## Looking through crystals that contain copper for a given volume per atom

Our task is to find, among 17 crystals that contain copper, a crystal with a volume per atom of 14.4 Å³, within 0.3 Å³. Each candidate gets its own r2SCAN+rVV10 calculation in VASP 6.6.1.

The table gives the mean atomic mass of each candidate, which we know from the start:

| candidate | structure | mean atomic mass (u) |
|---|---|---|
| Zr2CuSb3 | P-4m2 | 101.9 |
| InCuPdBi | P3m1 | 123.4 |
| CuSn3O4 | P4mm | 60.5 |
| InCuAgPd | F-43m | 98.2 |
| ZnCdCuO3 | P4mm | 48.2 |
| TiCu4Ag | F-43m | 68.3 |
| CuAgPdSn | F-43m | 99.1 |
| Cu7AgO4 | P2/m | 51.4 |
| ZnCu | CsCl type | 64.5 |
| ScCuGe | P-62m | 60.4 |
| CuO | Cmce | 39.8 |
| TiCu | CsCl type | 55.7 |
| Ni2CuSn | F-43m | 74.9 |
| ZrCu | CsCl type | 77.4 |
| MgCdCu2O4 | P4mm | 41.0 |
| Al2Cu | antifluorite | 39.2 |
| CuPd | CsCl type | 85.0 |

If we look at earlier results for crystals that contain copper, a higher mean atomic mass mostly comes with a larger volume per atom. We choose the next candidate with that in mind.

1. We start with Cu7AgO4, and its volume per atom comes out at 13.3 Å³.
2. Too low. We move to a higher mean atomic mass and take ScCuGe, whose mean atomic mass is 60.4 u. It gives 16.1 Å³.
3. The linear estimate from our last two results points to a mean atomic mass of about 54.9 u. We take TiCu, nearest at 55.7 u, and get 14.3 Å³.

That is the one we want, so we stop the search after three runs.